**Finding the biaxial strain in the (0001) plane that gives RbBrO3 (R3m) a chosen strain normal to the plane**

We look for the biaxial strain in the (0001) plane at which the strain normal to the plane of RbBrO3 (R3m) reaches 0.70 %, within 0.10 %, using WC in GPAW 26.7.0. The available settings are -1, -0.5, +0.5 and +1 %, and runs are limited to these.

A first run at +0.5 % returns −0.46 %. Next comes −1 %, chosen because a crystal that is stretched in a plane usually gets thinner across it and the value so far is too low. This run gives 1.06 %.

Drawing a straight line through the last two points puts the target near −0.64 %. We run the closest available setting, −0.5 %, and get 0.47 %. The search ends without a match. Between the neighbouring settings −1 % and −0.5 % the results bracket 0.70 %, but both miss the tolerance. −0.5 % comes closest at 0.47 %. Interpolating linearly, the target would be reached at about −0.69 %.